Effect of pressure on the band gap of NaZnHCl2 (Pmmm)

At what pressure does the band gap of NaZnHCl2 (Pmmm) come to 2.03 eV, within 0.01 eV? Calculations with LDA (VWN) in FLEUR answer this. All structures are those obtained by prior relaxation with PBE. Values exist only at 0, 5, 10, 15 and 20 GPa, with no intermediate settings.

A first calculation at 15 GPa yields 1.83 eV.

The result falls short of the target, and a single run fixes no direction, so a trial at 5 GPa is made, giving 1.97 eV.

A straight line through the last two runs reaches the target at about 0.7 GPa, and the nearest available setting, 0 GPa, gives 2.03 eV.

This is within the tolerance of the target, and the search ends.